## Looking among crystals of three elements for a given effective electron mass

Target: an effective electron mass of 0.46 mₑ (tolerance 0.02 mₑ) among 17 crystals of three elements. I run PBE+D3 in GPAW on one candidate after another. The structures were relaxed beforehand with PBEsol, not with the method used here. From earlier calculations I already have the band gap of each candidate:

\begin{tabular}{lrr}
\hline
candidate & structure & band gap (eV) \\
\hline
In4AsP3 & Cm & 0.4 \\
CaZn2P2 & P-3m1 & 0.8 \\
B2SbAs & R3m & 0.7 \\
Ga2InN3 & Cm & 0.7 \\
Ge3N2O3 & Cmc2\_1 & 1.4 \\
MgZnSe2 & R3m & 1.7 \\
GeSn3O8 & C2/m & 1.0 \\
Si3CO8 & C2 & 6.0 \\
In4AsP3 & P3m1 & 0.4 \\
Ca4Sb2O & I4/mmm & 0.9 \\
Mg3H2Cl4 & I4/mmm & 3.8 \\
Si3GeO8 & C2/m & 3.9 \\
ZnCdTe2 & R3m & 0.8 \\
Al3AsP2 & P3m1 & 1.3 \\
In3AsP2 & Cmc2\_1 & 0.4 \\
SiSnSe4 & C2 & 1.0 \\
InAgO2 & R-3m & 0.3 \\
\hline
\end{tabular}

In earlier results for crystals of three elements, band gaps and effective electron masses mostly rise together, a larger band gap with a larger effective electron mass. That guides which candidate I try.

For Ge3N2O3, the first candidate, the effective electron mass is 0.20 mₑ. Since the value is too low, I pick Si3GeO8, whose band gap is larger at 3.9 eV. Result: 0.45 mₑ. This is the crystal I was looking for, and the search ends after two runs.